At which pressure does the volume per atom of CsPbI2Br (P4/mmm) come to 41.67 Å³, within a tolerance of 0.30 Å³? This is established through calculations with LDA using CP2K 2026.2. Calculations can be performed only at the following settings: 0, 1, 2 and 4 GPa.

The search begins at 0 GPa, where the result is 43.63 Å³. The result so far is too high. The relation that pressure lowers the volume per atom determines the side on which the search continues, and the calculation at 2 GPa yields 40.42 Å³. According to a linear estimate from the last two runs, the target lies at about 1.2 GPa. The calculation is carried out at 1 GPa, the nearest available setting, and produces 41.86 Å³. This value lies within the tolerance, and the search concludes.